**Searching crystals that contain oxygen for a given density**

I look for a density of 5.97 g/cm³, within 0.10 g/cm³, among 10 crystals that contain oxygen. The calculations are done with revPBE in SIESTA 5.4.2, one crystal at a time.

The table below lists the mean atomic mass of each candidate, which is already known.

| candidate | structure | mean atomic mass (u) |
|---|---|---|
| Na2LiNbO4 | P-6m2 | 26.2 |
| ZnCuO2 | R3m | 40.2 |
| Mn4CdO8 | C2/m | 35.4 |
| Sr3Mo2O7 | I4/mmm | 47.2 |
| Zr2GeSnO8 | I-42m | 41.8 |
| Ag2PbO2 | C2/c | 91.0 |
| LiBiO3 | R-3 | 52.8 |
| SnSiO4 | I-4 | 35.1 |
| NbAlO4 | P-4m2 | 30.6 |
| CaTi2PbO6 | P4/mmm | 43.9 |

For crystals that contain oxygen, I know from earlier results that the density mostly rises with the mean atomic mass. Where I need a higher density, I pick a candidate whose mean atomic mass is higher.

I start with NbAlO4, whose density comes out at 4.97 g/cm³. The value falls short, so I look for a higher mean atomic mass and pick CaTi2PbO6, at 43.9 u. Its result is 5.91 g/cm³. The result lies within the tolerance of the target, which makes this the crystal I wanted.